Screening crystals of space group C2/m for a target shear modulus

We sought, among 10 crystals of space group C2/m, a crystal with a shear modulus of 148 GPa to within 5 GPa. Candidates were calculated one after another with PET-MAD-S 1.6 using UPET. Earlier calculations provide the volume per atom for all candidates, as summarised below.

| candidate | volume per atom (Å³) |
|---|---|
| HfNbGa6 | 16.21 |
| Mg2CdC3N6 | 11.63 |
| NbW4 | 16.34 |
| NbVGa6 | 15.03 |
| YSc2N3 | 12.48 |
| K5Br2Cl3 | 33.02 |
| AlWSe4 | 21.75 |
| Pb5SeS4 | 27.30 |
| Sc5GaN6 | 11.00 |
| Hf4CuAg | 19.46 |

Among crystals of space group C2/m, a larger volume per atom has mostly been found together with a lower shear modulus in earlier results, and the selection of candidates was guided accordingly.

1. For NbW4, the first candidate, the calculation yields 107 GPa.
2. The value lies below the target. The next candidate, Sc5GaN6, has a smaller volume per atom of 11.00 Å³ and gives 151 GPa.

This crystal thus satisfies the target of 148 GPa within the tolerance and is the one sought.